The lattice parameter b of TiV2WO8 (P2/m) should reach 2.8736 Å within 0.0020 Å. The pressure is varied to find the point. Method: PBE, program: VASP. The choice is limited to 0, 2, 4 and 8 GPa. Runs at other settings are not possible.

The first run is at 0 GPa. It gives 2.9052 Å. The result is too high. From physics, pressure usually shortens the lattice parameters. That points to 2 GPa as the next setting. 2 GPa gives 2.8975 Å. The last two points on a straight line give about 8.2 GPa for the target. The run goes to 8 GPa, the nearest option, and gives 2.8727 Å. The target was 2.8736 Å. This result is within the tolerance. No further runs are needed.